We sought, among 12 crystals that contain gold, a crystal with a mean nearest-neighbour distance of 2.29 Å to within 0.03 Å. Candidates were calculated one after another with PBEsol using Quantum ESPRESSO.

For all candidates, the mean atomic mass is known in advance, as listed below.

| candidate | mean atomic mass (u) |
|---|---|
| Cu6Au (R-3m) | 82.6 |
| AgAuPt2 (P2/m) | 173.8 |
| LiAuS (P6_3/mmc) | 78.7 |
| Cs3Zr3Cu2AuN6 (C222) | 72.0 |
| InNi3AuBi (P3m1) | 116.1 |
| In2Ag5Au (C222) | 120.7 |
| BaAu2O2 (I4_1/amd) | 112.7 |
| Ag3AuSn4 (P2/m) | 124.4 |
| CsAu2Cl3 (Cmcm) | 105.5 |
| Ag2Au6Sn (Imm2) | 168.5 |
| MgAu (CsCl type) | 110.6 |
| KAuO2 (Cmcm) | 67.0 |

Among crystals that contain gold, a higher mean atomic mass has mostly been found together with a larger mean nearest-neighbour distance in earlier results, and the selection of candidates was guided accordingly. The calculation for LiAuS, taken first, gives 2.59 Å. The value lies above the target. The next candidate, KAuO2, has a lower mean atomic mass of 67.0 u and gives 2.17 Å. A straight line through the two most recent results meets the target at a mean atomic mass near 70.3 u. The nearest remaining candidate, Cs3Zr3Cu2AuN6 with 72.0 u, gives 2.29 Å. This crystal thus satisfies the target of 2.29 Å within the tolerance and is the one sought.